Finding the biaxial strain in the (001) plane that gives Al2In3As5 (Cm) a wanted in-plane stress

We want the in-plane stress of Al2In3As5 (Cm) to be 1.52 GPa, within 0.20 GPa, and vary the biaxial strain in the (001) plane to get there. The calculations use PBEsol in VASP 6.6.1. The available settings are -1.5, -0.75, +0.75 and +1.5 %. Runs at other values are not possible.

At −1.5 % the result is −1.58 GPa. The value so far is too low. Since more stretching needs more tensile stress, the next setting should lie on the side that corrects this, so the next run uses −0.75 %. It gives −0.78 GPa.

A straight line through the last two runs reaches the target at about +1.41 %. The nearest available setting is +1.5 %, which gives 1.48 GPa. That is close enough to the target 1.52 GPa, and the search ends after three runs.

All runs from this search are collected below in the order they were carried out.

<table>
<tr><th>strain (%)</th><th>in-plane stress (GPa)</th></tr>
<tr><td>−1.5</td><td>−1.58</td></tr>
<tr><td>−0.75</td><td>−0.78</td></tr>
<tr><td>1.5</td><td>1.48</td></tr>
</table>